**Finding the strain along [010] under uniaxial stress that gives ScAlGaInO6 (Cm) the wanted minimum direct gap**

To find out at which strain along [010] under uniaxial stress the minimum direct gap of ScAlGaInO6 (Cm) equals 2.45 eV within 0.01 eV, a series of PBEsol runs was made in VASP. The available runs cover -1.5, 0, +1.5 and +3 %, and nothing in between or beyond.

At 0 %, the first result is 2.47 eV. The target is lower than that, but one point isn't enough to know which way to go. A run at +1.5 % gives 2.41 eV. Neither 0 % nor +1.5 % gives a result within the tolerance, although the target of 2.45 eV lies between them and no setting sits in between. The best available is 0 %, which gives 2.47 eV. Drawing a straight line between the two results, the target would be reached at roughly +0.5 %.